We searched 13 crystals that contain tungsten for a crystal whose maximum zone-centre phonon frequency without LO shift equals 229.42 cm⁻¹ to within 20.00 cm⁻¹, calculating one candidate at a time with MACE-MPA-0 in MACE.

The mean atomic mass was already known for every candidate and is listed below.

```
candidate,structure,mean atomic mass (u)
TaAl6W,C2/m,66
VW4Si9Ge,I4mm,74
Ta6WB7,C2/m,96
TaW3,Pm-3n,183
TaAl5CuW,P4/mmm,70
Ta3VWC5,Imm2,84
TiW,Cmme,116
WMo3Si8,Immm,58
WSnO5,I4mm,55
HfWSi,half-Heusler,130
AlCo2W,P4/mmm,82
TaWSe4,Cmmm,113
AlRu2W,Heusler,103
```

Earlier results for crystals that contain tungsten showed that those with a higher mean atomic mass mostly had a lower maximum zone-centre phonon frequency without LO shift. This guided the choice of candidates.

The first candidate was VW4Si9Ge, for which the maximum zone-centre phonon frequency without LO shift came out as 405.09 cm⁻¹. The result was too high, so a crystal with a higher mean atomic mass was chosen next: AlRu2W, with a mean atomic mass of 103 u. It gave 302.52 cm⁻¹. The straight line through the previous two results reached the target at a mean atomic mass of about 124 u. Among those left, HfWSi was nearest, at 130 u, and its result was 238.02 cm⁻¹. This crystal was therefore the one sought, and the search ended.